This memo describes a search among 12 crystals that contain magnesium for one with a Debye temperature of 396 K, within 20 K. Candidates are calculated one by one with MACE-MPA-0 in MACE 0.3.16. The mean atomic masses of the candidates are known beforehand and are tabulated below.

| candidate | mean atomic mass (u) |
|---|---|
| Mg3ZnCd2O6 (Cm) | 38.26 |
| MgZnAlCuTe4 (I-4) | 86.33 |
| MgIn3 (Cu3Au type) | 92.19 |
| SrMgS2 (P4/mmm) | 44.01 |
| Li4Mg4As3P (P-43m) | 31.73 |
| CaMg3CdO5 (Imm2) | 30.54 |
| MgGeAsP (P-4) | 50.71 |
| Mg3Ge2O7 (Cmc2_1) | 27.51 |
| MgZnGa4O8 (F-43m) | 35.47 |
| MgSnPbTe3 (P3m1) | 122.17 |
| MgSnSeC (R3m) | 58.50 |
| CaMgH4 (P2_1/m) | 11.40 |

The selection relies on a trend seen in earlier results for crystals that contain magnesium: those with a higher mean atomic mass mostly have a lower Debye temperature.

Starting with MgSnSeC, the calculation yields a Debye temperature of 232 K. Since the result falls short of the target, the next candidate should have a lower mean atomic mass. This is CaMg3CdO5 (30.54 u), which gives 605 K. A straight line through the last two results puts the target at a mean atomic mass of about 46.21 u. Of the remaining candidates, SrMgS2 comes nearest (44.01 u), and it gives 392 K. This is the crystal in question, and no further candidates are examined.